The question is which of 12 crystals of three elements has a mean nearest-neighbour distance of 2.643 Å, to within 0.030 Å. We answer it with PBE calculations in VASP 6.6.1, one candidate at a time.

The table below lists the mean atomic mass of each candidate, which is known beforehand.

```
candidate  structure  mean atomic mass (u)
HgSbS2          R-3m                 96.62
Cd5Te3Se2        R3m                110.28
CdNi3N         Pm-3m                 60.50
Al3NiAg          R3m                 49.50
ZrNbZn2         Amm2                 78.72
MgAl2C2        P-3m1                 20.46
La2Al8Fe      P4/mmm                 49.96
GeSnSe2         R-3m                 87.32
ZnBe3O4         Amm2                 19.55
Nb2W4Mo         Fmm2                145.30
Rb4SeS4        P-43m                 61.01
Si5GePb2          Cm                 78.43
```

The choice follows a trend from earlier results for crystals of three elements: those with a higher mean atomic mass mostly show a larger mean nearest-neighbour distance.

1. The first candidate, Nb2W4Mo, gives 2.747 Å.
2. To bring the value down, we select Cd5Te3Se2, whose mean atomic mass of 110.28 u is lower, and obtain 2.757 Å.
3. With Cd5Te3Se2, the result moves the wrong way, against the rule of thumb. This means mean atomic mass does not account for everything, and we go on with the search. To bring the value down, we select HgSbS2, whose mean atomic mass of 96.62 u is lower, and obtain 2.833 Å.
4. The calculation for HgSbS2 runs against the rule of thumb and moves away from the target, so factors besides mean atomic mass play a role. We continue. Since the result is too high, the next candidate has a lower mean atomic mass. For ZrNbZn2 (78.72 u), we obtain 2.664 Å.

This crystal therefore matches the target of 2.643 Å, and the search stops after four runs.